## Finding the biaxial strain in the (001) plane that gives WMo3O12 (Pm) a chosen mean nearest-neighbour distance

We want the biaxial strain in the (001) plane that brings the mean nearest-neighbour distance of WMo3O12 (Pm) to 1.7793 Å, to within 0.0005 Å. Calculations with rVV10 in the unnamed code are used to find it. In this workflow the setting can take the values -2.4, -1.2, 0, +1.2 and +2.4 % and nothing in between.

A first run at +2.4 % yields 1.7899 Å. The next run uses +1.2 %. It was chosen because the value so far is too high and because stretching a crystal usually moves its atoms apart. The result is 1.7869 Å. Fitting a straight line to the last two runs places the target at about -1.8 %. We take -2.4 %, the nearest available setting, which yields 1.7793 Å. With that, the target is reached within the tolerance and the workflow stops.

Here is the full list of runs, kept in the same order as they were made.

```
strain (%)  mean nearest-neighbour distance (Å)
2.4                                      1.7899
1.2                                      1.7869
-2.4                                     1.7793
```